Target density of HgPt3 (Cu3Au type): determination of the biaxial strain in the (111) plane

Target: a density of 20.36 g/cm³ for HgPt3 (Cu3Au type), within 0.02 g/cm³, set by biaxial strain in the (111) plane. Runs use PBEsol in VASP. Runs can be performed at -0.8, 0, +0.8 and +1.6 % and at no other setting.

The first run, at 0 %, gives 20.28 g/cm³.

The value so far is too low. Since stretching a crystal usually lowers its density, the next setting is -0.8 %, which gives 20.37 g/cm³.

The target 20.36 g/cm³ is met within the tolerance, which ends the search after two runs.

Interpolated between runs, 20.36 g/cm³ corresponds to about -0.711 %.